**Searching crystals that contain cadmium for a target mean nearest-neighbour distance**

Which of 13 crystals that contain cadmium has a mean nearest-neighbour distance of 2.67 Å, within 0.03 Å? This is found by calculations with PET-OMat-S+D3(BJ) in UPET, one candidate at a time.

For each candidate, the mean atomic mass is known in advance. The values are as follows.

```
candidate           mean atomic mass (u)
CdHg3Br8 (P-42m)                  112.78
ZnCd2Te3 (I-4m2)                  112.17
Nb2Cd2O7 (Fd-3m)                   47.51
ZnCd2Te2S (Imm2)                   96.24
CdAsP (I2_12_12_1)                 72.77
CdB2H8 (P4_2nm)                    12.92
ZnCd5SeS5 (Cm)                     72.23
Cd2HgTe3 (P3m1)                   134.70
Cs4CdAsP (R3m)                    107.14
Cd4Te2SeS (Pmm2)                  101.98
Zn3CdTe2SeS (P3m1)                 84.35
Zn2Cd2Se3S (Fmm2)                  78.07
MnCdTeSe (R3m)                     93.48
```

For crystals that contain cadmium, earlier results indicate that mean atomic mass and mean nearest-neighbour distance mostly rise together. The candidates are chosen with this in mind.

First, ZnCd2Te3 is calculated. The result is 2.74 Å.

The value is too high. The next candidate, Cs4CdAsP, has a lower mean atomic mass (107.14 u). For it, 3.12 Å is obtained.

Against the rule of thumb, Cs4CdAsP led away from the target. Clearly, the mean atomic mass does not decide everything. Further candidates are tried. Being too high, the result leads to CdAsP, a candidate with a lower mean atomic mass of 72.77 u. Its calculation gives 2.42 Å.

The target is placed at a mean atomic mass of about 85.04 u by a straight line. The nearest candidate left is Zn3CdTe2SeS, with 84.35 u. It gives 2.51 Å.

From a straight line through the last two results, about 104.94 u is expected for the mean atomic mass. Cd4Te2SeS is nearest among those left, with 101.98 u. It gives 2.65 Å.

With this crystal, the search is complete after five runs.